For CuScO2 (P-6m2), which pressure gives a lattice parameter a of 3.5673 Å within 0.0040 Å? Calculations with PET-OMat-S+D3(BJ) in UPET 0.3.1 decide. Given: calculations can be carried out at 0, 2.5, 5 and 7.5 GPa and at no intermediate or further setting.

Run 1 (0 GPa): 3.6206 Å. Result so far: too high. Known relation: pressure usually shortens the lattice parameters. Next setting accordingly: 2.5 GPa. Value: 3.5973 Å. By a straight line through the last two points, the target lies at about 5.7 GPa. Next run at 5 GPa, the nearest possible setting, gives 3.5755 Å. The last step went the right way but not far enough, so 7.5 GPa, further on, is next. It gives 3.5549 Å. No setting meets the target. The neighbouring settings 5 GPa and 7.5 GPa give results on either side of 3.5673 Å, but neither lies within the tolerance. The closer is 5 GPa, with 3.5755 Å. Linear interpolation between the two results reaches the target at about 6.0 GPa.